Tuning the mean nearest-neighbour distance of Pb2TeSe (Pmc2_1) by biaxial strain in the (100) plane

Target: mean nearest-neighbour distance of 3.06 Å for Pb2TeSe (Pmc2_1), within 0.01 Å. Setting to vary: biaxial strain in the (100) plane. Calculations with PBEsol in VASP. Settings are limited to -1.5, 0, +1.5 and +3 %. Other values cannot be run.

Started at 0 %. Result: 3.03 Å. Value too low so far. Direction unknown, so tried -1.5 %. Got 3.05 Å. That is within the tolerance. We stop here.